In this exercise I search 8 niobium vacancies for a defect formation energy of 2.359 eV, within 0.200 eV, calculating one candidate at a time with rev-vdW-DF2 in VASP. Here is the outward shift of the neighbours of each candidate, as known from previous calculations.

| candidate | crystal structure | defect | mean outward shift of neighbours (Å) |
|---|---|---|---|
| Nb2WMoSe8 | Pmm2 | Nb vacancy (site 2 of 2), cell of 23 atoms | 0.019 |
| NbWTe4 | P-6m2 | Nb vacancy, cell of 23 atoms | 0.004 |
| NbWTeSe3 | P3m1 | Nb vacancy, cell of 23 atoms | 0.041 |
| NbWS4 | P-6m2 | Nb vacancy, cell of 23 atoms | 0.037 |
| NbWTe2S2 | P-6m2 | Nb vacancy, cell of 23 atoms | -0.037 |
| NbSe2 | P6_3/mmc | Nb vacancy, cell of 23 atoms | 0.006 |
| Nb2WMoS8 | Pmm2 | Nb vacancy (site 2 of 2), cell of 23 atoms | 0.023 |
| NbMoTe2Se2 | P-6m2 | Nb vacancy, cell of 23 atoms | 0.055 |

For niobium vacancies, a larger outward shift of the neighbours has mostly gone with a higher defect formation energy in earlier results, and this guides my choice.

Starting with the Nb vacancy in Nb2WMoSe8, I find 4.086 eV. The result is above the target. I therefore choose the Nb vacancy in NbWTe4, with a smaller outward shift of the neighbours of 0.004 Å, and get 2.476 eV. It matches the target of 2.359 eV within the tolerance, so this is the crystal I was looking for.